Matching a required minimum direct gap within crystals that contain potassium

This memo records a search among 9 crystals that contain potassium for a minimum direct gap of 2.6 eV within 0.2 eV, calculating one candidate at a time with PBE0@PBE in GPAW 26.7.0. The geometries used here come from an earlier relaxation with r2SCAN. The candidates and their known mean atomic mass values are as follows.

| candidate | mean atomic mass (u) |
|---|---|
| K2NaAlF6 (Fm-3m) | 24.22 |
| KCdF3 (cubic perovskite) | 41.70 |
| K2SnCl6 (Fm-3m) | 45.51 |
| KLaHf2O6 (Amm2) | 63.10 |
| K2GePbO4 (C2) | 52.75 |
| K2SnI4BrCl (I4mm) | 91.10 |
| K3AuO (Pm-3m) | 66.05 |
| KZnF3 (cubic perovskite) | 32.29 |
| K2SnCl6 (P4/mnc) | 45.51 |

Earlier results for crystals that contain potassium show that a higher mean atomic mass mostly goes with a smaller minimum direct gap. This guides the choice among crystals that contain potassium.

1. The first candidate is K2NaAlF6, with a minimum direct gap of 10.3 eV.
2. Since the value exceeds the target, K2SnI4BrCl is chosen next for its higher mean atomic mass of 91.10 u. Result: 2.0 eV.
3. The last value is too low. Moving to a lower mean atomic mass, the next candidate is K3AuO, with 66.05 u. It gives 2.7 eV.

This crystal is the one sought. The search is complete.